Which share of Si replaced by Ge gives SiC (zinc blende) the wanted volume per atom

At what share of Si replaced by Ge does the volume per atom of SiC (zinc blende) come to 10.3 Å³ within 0.1 Å³? I determined this with r2SCAN+D3(BJ) calculations in GPAW. The available runs cover 0, 25, 50, 75 and 100 % and nothing in between.

Starting at 25 %, I obtain 10.7 Å³. Since the result is too high and one point gives no direction, I add a run at 75 %. It gives 11.5 Å³.

From a straight line through the last two runs I expect the target near 0 %, so I go to 0 %, the closest available. The result is 10.3 Å³. That is close enough, so no further runs were needed.